The aim here is to find the biaxial strain in the (001) plane that gives CdMoTeO6 (P-42_1m) a volume per atom of 13.97 Å³, within 0.03 Å³. All runs use PBE+D3(BJ), in VASP 6.6.1. Values can be obtained at -1, 0, +1 and +2 %, but not in between.

Starting at 0 %, the value is 14.15 Å³. The result so far is too high. Since stretching a crystal usually gives it more volume, the next setting is −1 %. It gives 13.98 Å³. With this, the target is reached. Two runs were needed in total.